### Crystals that contain calcium: which one has the wanted maximum zone-centre phonon frequency without LO shift

Which of 12 crystals that contain calcium has a maximum zone-centre phonon frequency without LO shift of 211 cm⁻¹, within 20 cm⁻¹? Candidates are calculated one at a time with MACE-MPA-0 using MACE.

For reference, the table gives the volume per atom of all candidates. The numbers are from earlier calculations.

| candidate | structure | volume per atom (Å³) |
|---|---|---|
| Ca2AuN | Heusler | 20.02 |
| Ca2Zn3O5 | R3m | 14.63 |
| SrCaO2 | R-3m | 15.81 |
| CaMgO4 | P2_1/c | 11.56 |
| CaMg4Sc | P-6m2 | 25.86 |
| CaZrSO2 | P4/mmm | 17.71 |
| CaCO3 | R-3c | 12.62 |
| Ba2CaNb3O9 | Cmmm | 13.90 |
| CaZnO2 | Pmmn | 12.12 |
| CaHfAl2O6 | Imm2 | 10.22 |
| CaPt6PbO8 | Pm-3 | 12.71 |
| SrCaZrSnO6 | P4/mmm | 14.16 |

Candidates are chosen with one trend in mind. In earlier results for crystals that contain calcium, those with a larger volume per atom mostly show a lower maximum zone-centre phonon frequency without LO shift. Candidate one is CaMgO4. Its calculated maximum zone-centre phonon frequency without LO shift is 811 cm⁻¹. This lies above the target. Next is Ca2AuN, whose volume per atom is larger, at 20.02 Å³. Its result is 214 cm⁻¹. This crystal reaches 211 cm⁻¹ within the tolerance. The search stops here.